**Matching a wanted minimum direct gap within crystals of space group Pmm2**

The 11 crystals of space group Pmm2 are searched for a minimum direct gap of 4.477 eV, within 0.100 eV, by calculating one candidate at a time with HSE06 in VASP. All calculations use structures relaxed earlier with PBEsol.

Known mean atomic mass of the candidates:

| candidate | mean atomic mass (u) |
|---|---|
| BaTi2SnO6 | 44.78 |
| AlInSbP | 73.63 |
| ZnHg2PbTe4 | 148.02 |
| ScAl2InSb4 | 87.60 |
| LuGaAsP | 87.65 |
| ScNbPb2O6 | 64.83 |
| SrCaHfTiO6 | 45.00 |
| Ca2ScTaO6 | 40.21 |
| Mg3CdTe3Se | 80.89 |
| Al4Bi2SbP | 84.83 |
| LiInSn2O6 | 45.52 |

Among crystals of space group Pmm2, those with a higher mean atomic mass have mostly had a smaller minimum direct gap in earlier results, and the choice of candidates follows this.

The first candidate is AlInSbP, with a minimum direct gap of 0.932 eV. This is too low, so a crystal with a lower mean atomic mass comes next: Ca2ScTaO6, with 40.21 u. It gives 4.436 eV. With the result inside the tolerance of the target, this crystal is the one sought. The search took two runs.